For Nb2O5 (C2/m), the strain along [001] under uniaxial stress giving an effective electron mass of 0.536 mₑ, with a tolerance of 0.009 mₑ, was searched for. The calculations were carried out at the PBEsol level using Quantum ESPRESSO 7.5. Calculations can be performed only at the following settings: -1.2, 0, +1.2 and +2.4 %.

The starting point was 0 %, for which 0.594 mₑ was found.

The first value lies above the target. To establish which way to proceed, a second run was carried out at +2.4 %. The result was 0.716 mₑ.

Drawing a straight line through the last two points yields about -1.1 % for the target. The next run was therefore performed at -1.2 %, giving 0.536 mₑ.

The tolerance is met, and the search is concluded with three runs in total.

A record of the runs, in the order in which they were made, is given below.

| strain (%) | electron mass (mₑ) |
|---|---|
| 0 | 0.594 |
| 2.4 | 0.716 |
| -1.2 | 0.536 |